The task is to find a crystal with an effective hole mass of 0.5 mₑ, within 0.1 mₑ, among 12 crystals of three elements. Calculations run one by one with PBE+D3(BJ) in VASP 6.6.1. Table of band gaps, one per candidate, from earlier calculations:

\begin{tabular}{lr}
\hline
candidate & band gap (eV) \\
\hline
Hf4Se5S3 (Cm) & 0.4 \\
ScAuI4 (C2/m) & 0.3 \\
KMgH3 (cubic perovskite) & 2.6 \\
W2SeS3 (P2/m) & 0.8 \\
Ti2CO2 (I-4m2) & 0.9 \\
LiAlBr4 (Cmmm) & 2.4 \\
Ag2ICl (P4mm) & 1.3 \\
MnBi2Te4 (R-3m) & 0.3 \\
HfI2F2 (Cmmm) & 1.4 \\
ZnSn5O6 (Cm) & 0.7 \\
InClO (Pmmn) & 2.4 \\
Zr4Se3S5 (Cm) & 0.4 \\
\hline
\end{tabular}

Guide for this search: among crystals of three elements, those with a larger band gap mostly have a larger effective hole mass. This comes from earlier results. The first candidate is LiAlBr4. Its effective hole mass comes out as 1.1 mₑ. The result is above the target. HfI2F2 has a smaller band gap (1.4 eV) and is tried next. It gives 0.8 mₑ. Too high. So the next pick has a smaller band gap. Ti2CO2, with 0.9 eV, gives 2.8 mₑ. Unexpected: Ti2CO2 ends up further from the target. The band gap is not the whole story. The search continues. With the result above the target, I move to ScAuI4, whose band gap of 0.3 eV is smaller. The calculation gives 0.6 mₑ. This is the crystal that was looked for. The search ends here.